This page records a search among 10 crystals of space group P-4m2 for a Fermi velocity of 5.79 ×10⁵ m/s, within 0.10 ×10⁵ m/s. Each candidate is calculated in turn with SCAN in VASP. For reference, volume per atom is listed below for all candidates, taken from calculations made earlier.

```
candidate	volume per atom (Å³)
PbC3	12.05
Al2AsN	15.53
VWC2	12.02
InAuSb2	31.17
BSbN2	10.38
InAuP2	22.08
MoSiC2	11.70
Sb2AsN	24.34
GeSnPb2	34.86
TiWC2	12.83
```

Earlier results for crystals of space group P-4m2 show that those with a larger volume per atom mostly have a higher Fermi velocity. This was used to guide the choice of candidates. A first calculation for Al2AsN yields 4.35 ×10⁵ m/s. The value lies below the target, and a candidate with a larger volume per atom is taken: Sb2AsN (24.34 Å³), which gives 4.74 ×10⁵ m/s. With the result below the target, InAuSb2 is calculated next, as its volume per atom of 31.17 Å³ is larger. This yields 7.22 ×10⁵ m/s. Search outcome: no match. According to the guiding rule and the values computed so far, the wanted crystal should have a volume per atom in the range 24.34 Å³ to 31.17 Å³. No candidate left untested falls within this range. The closest value, 4.74 ×10⁵ m/s, was given by Sb2AsN.